# Reaching a set band gap in MnBiSbTe4 (single layer) by adjusting the biaxial strain in its plane

This section searches for the biaxial strain in its plane at which MnBiSbTe4 (single layer) has a band gap of 0.45 eV, within 0.01 eV. The runs use PBE+U in Quantum ESPRESSO. For the crystal structures, a prior relaxation with PBE was used. At present, the runs are limited to 0, +1.2, +2.4 and +3.6 %.

Starting at 0 % gives a value of 0.72 eV. Starting from an end of the range produced a value that was too high, so all remaining candidates lie on one side. Next in line is +2.4 %, with a result of 0.54 eV. By a linear estimate from the last two runs, the target lies at about +3.6 %. Running at +3.6 %, the nearest available setting, gives 0.45 eV. With the target of 0.45 eV met within the tolerance, the search ends.

All runs from the description above are collected here in the order of execution.

```
strain (%)  band gap (eV)
0                    0.72
2.4                  0.54
3.6                  0.45
```